The aim is to find, among 11 crystals that contain bismuth, a crystal whose longitudinal speed of sound is 6.050 km/s to within 0.100 km/s. Candidates are calculated one after another using SevenNet-l3i5 in SevenNet.

Previous calculations give the following volumes per atom for the candidates.

| candidate | structure | volume per atom (Å³) |
|---|---|---|
| Al2RuBiO6 | R3 | 10.7 |
| Na2Pb6BiSbO12 | R-3 | 16.2 |
| Li2BiAsF12 | P-1 | 13.9 |
| Na2Ca6BiSbO12 | R-3 | 13.9 |
| Al4GaBi3O12 | R3 | 10.9 |
| CsBiF4 | R-3m | 20.4 |
| NbBiO5 | Cc | 13.5 |
| BaRuBi2 | I4/mmm | 32.5 |
| AlGa2Cd3Bi3Te3 | Cm | 35.0 |
| Ga2InBiO6 | R3 | 12.3 |
| La2AlBiO6 | R-3 | 14.1 |

Previous calculations on crystals that contain bismuth show that a lower longitudinal speed of sound is mostly found together with a larger volume per atom. The next candidate is chosen with this in mind.

The first candidate is Na2Pb6BiSbO12, with a longitudinal speed of sound of 3.365 km/s.

The last value being too low, Al2RuBiO6 follows, with a smaller volume per atom of 10.7 Å³. It returns 6.033 km/s.

This candidate satisfies the target within the tolerance, which completes the search after two runs.